This page follows a search among 15 crystals that contain gallium for a volume per atom of 11.002 Å³, within 0.700 Å³. Each candidate gets its own PET-OMat-S calculation in UPET. We start from the mean atomic mass, already known for all candidates:

```
candidate      structure  mean atomic mass (u)
GaIn3Bi2Sb2           Cm                   134
GaPd2              P-62m                    94
Ga2In4SbAs5           C2                    91
AlGaBiP               P1                    84
Al2GaIn3As3P3       P31m                    65
LaYGa2O6          P4/mmm                    46
Ga2Au4Sn4BiSb      P-42m                   144
GaBAs2               R3m                    58
AlGaO3               R32                    29
AlGaCu2Rh2Ru2       P4mm                    79
Al2Ga3Sb2P3          R3m                    60
GaCuO2              R-3m                    41
Ga4PN3              P3m1                    44
AlGaAu2O4           R-3m                    69
Ga3InN4            P-43m                    48
```

Among crystals that contain gallium, a higher mean atomic mass mostly goes with a larger volume per atom, according to earlier results. This guides which candidate we try. For AlGaAu2O4, the first candidate, we get 11.985 Å³. Too high, so we pick Al2GaIn3As3P3, with a lower mean atomic mass of 65 u, and get 25.000 Å³. The result for Al2GaIn3As3P3 runs against the rule of thumb, so other factors besides the mean atomic mass play a part. We need a lower result, so we take AlGaO3, with a lower mean atomic mass of 29 u. The calculation gives 9.419 Å³. Fitting a straight line to the last two results gives about 33 u for the mean atomic mass. The closest candidate left is GaCuO2 (41 u), which yields 11.384 Å³. So this crystal is the one we look for, found after four runs.